The question here is at which biaxial strain in the (001) plane the volume per atom of RuGe2 (Cmce) reaches 16.354 Å³, within 0.020 Å³. Calculations with r2SCAN in VASP 6.6.1 answer it. Since the calculations can only be done at -2, -1, 0, +1 and +2 %, the question really comes down to which of these settings gets closest.

Starting at 0 %, the value is 16.161 Å³. The current result is too low, and stretching a crystal usually gives it more volume. Putting those two together, the next setting to try was +1 %. It gave 16.261 Å³. A straight line through the last two runs reaches the target at about +1.9 %. The nearest setting available is +2 %, which gives 16.364 Å³. That is close enough to 16.354 Å³, so no further runs were needed.